We look for the shear strain between [0001] and [11-20] at which BaTiO3 (R3m) has a band gap of 2.58 eV, within 0.01 eV. The runs use PBE in CP2K. Runs can be carried out at 0, +1.5, +3 and +4.5 % and at no other setting.

The first run, at +1.5 %, gives 2.50 eV. This is too low. One run does not show which way to go, so a second run is made at +3 %. It gives 2.40 eV.

From the last two runs, a straight line puts the target near +0.3 %. Taking the closest setting, 0 %, gives 2.58 eV. This meets the target 2.58 eV within the tolerance. The search ends, having taken three runs.